In this section I try to find which of 15 crystals that contain germanium has an effective hole mass of 1.19 mₑ to within 0.10 mₑ, calculating the effective hole mass of one candidate after another with PBEsol in GPAW. The crystal structures used here had already been relaxed with r2SCAN before these calculations were carried out.

The band gap of each candidate is already known from earlier calculations and is listed in the table below.

```
candidate	band gap (eV)
GeTe (R3m)	0.51
Be2GeSnAs4 (I-4)	0.64
SiGe3O8 (C2)	3.81
Si2GePbO8 (P3m1)	1.38
Ge7C5 (R3)	0.50
Mg2GeSn2O8 (C2/m)	1.62
Si5Ge7 (R3)	0.30
Na2GeS3 (Cmc2_1)	2.32
ScInSiGeO7 (P1)	3.23
ZnGeAsP (P-4)	0.76
Si3GeO8 (P3)	5.06
NaAgGeS3 (P2_1)	1.36
ZnGeP2 (I-42d)	1.11
ZnGeAsP (I2_12_12_1)	0.75
SiGeO4 (P2_1/c)	2.89
```

Previous results for crystals that contain germanium reveal a tendency for a larger band gap to accompany a larger effective hole mass, and the candidates were chosen with this in mind.

I started with ZnGeAsP (I2_12_12_1), and its effective hole mass comes out as 0.12 mₑ. The value is below the target, so the search moves to a candidate with a larger band gap. This is Mg2GeSn2O8, whose band gap is 1.62 eV, and it gives 6.38 mₑ. From a linear estimate based on the last two results, the target lies at a band gap of about 0.90 eV. I therefore chose ZnGeAsP (P-4), the nearest remaining candidate with 0.76 eV, which gives 0.12 mₑ. According to a straight line through the last two results, a band gap of about 0.91 eV should meet the target. The closest of the remaining crystals is ZnGeP2, with 1.11 eV, which gives 0.18 mₑ. The result is too low, which points to a larger band gap. The next candidate is therefore Si2GePbO8, with a band gap of 1.38 eV, and it gives 2.72 mₑ. Since the result is too high, I chose a crystal with a smaller band gap next, namely NaAgGeS3 (1.36 eV), and it gives 1.20 mₑ. This is close enough to the target of 1.19 mₑ, so this crystal is the one that was sought, found after six runs.